This section finds the pressure at which CdPbS2 (P3m1) has a minimum direct gap of 2.00 eV, within 0.02 eV. The runs use r2SCAN in VASP 6.6.1. Values can be obtained at 0, 1, 2, 3 and 4 GPa, but not in between.

The first setting is 2 GPa. It gives 2.10 eV.

The result is too high, but one run cannot show which way to move. A second run at 0 GPa gives 2.15 eV.

The value moved away from the target. So the next run is at 3 GPa, on the other side. It gives 2.03 eV.

A linear estimate from the last two runs puts the target near 3.7 GPa. The closest available setting is 4 GPa, which gives 1.94 eV.

The search ends without a match. 3 GPa and 4 GPa are adjacent settings, and their results bracket 2.00 eV. Neither is close enough. 3 GPa comes closest, at 2.03 eV. Between the two, a straight line crosses 2.00 eV at about 3.3 GPa.